The minimum direct gap of Al4As3P (Pmm2) depends on the biaxial strain in the (001) plane. We look for the setting that gives 1.89 eV, within 0.01 eV. Each run uses HSE06@PBE in GPAW. The geometries are those relaxed with PBEsol, not with the method used for the values. The runs exist for 0, +1, +2 and +3 %, and for no other settings.

The first run, at 0 %, gives 2.08 eV.

The first run used a setting at one end of the range and gave a value that is too high. Only settings on one side remain. The next run therefore uses +2 %, which gives 1.89 eV. We are within the tolerance now, and the search stops after two runs.